The aim is the biaxial strain in the (001) plane at which the band gap of AlGaO3 (C2/m) comes to 6.01 eV, within 0.01 eV. The runs use PBE0@PBE in GPAW. The crystal structures were relaxed beforehand with PBEsol. No setting other than -3, -2, -1 and 0 % can be run.

A first calculation at 0 % returns 5.89 eV. An extreme setting was tried first and returned a value below the target. The search continues on the one side left, with -1 %, which gives 6.01 eV. This is within the tolerance, so the search ends.